**Locating the wanted density among crystals of space group P4/nmm that contain vanadium**

Goal: a density of 12.33 g/cm³, within 0.30 g/cm³, among 11 crystals of space group P4/nmm that contain vanadium. One candidate per run, calculated with r2SCAN in the unnamed code.

The following table gives the mean atomic mass of every candidate, known in advance.

```
candidate	mean atomic mass (u)
TaV	115.9
TiVSi	42.3
ZrVN	52.1
VSiGe	50.6
TaVSi	86.7
TaVN	82.0
TiV2N	40.9
V2Pd	69.4
VAu	124.0
TaVGe	101.5
TiVGe	57.1
```

In earlier results on crystals of space group P4/nmm that contain vanadium, mean atomic masses and densities mostly rise together, a higher mean atomic mass going with a higher density. The search relies on this.

1. The first candidate is TiVGe, with a density of 6.35 g/cm³.
2. Next, with a higher mean atomic mass: TaV (115.9 u), giving 12.22 g/cm³.

This crystal is the one sought, and the search ends.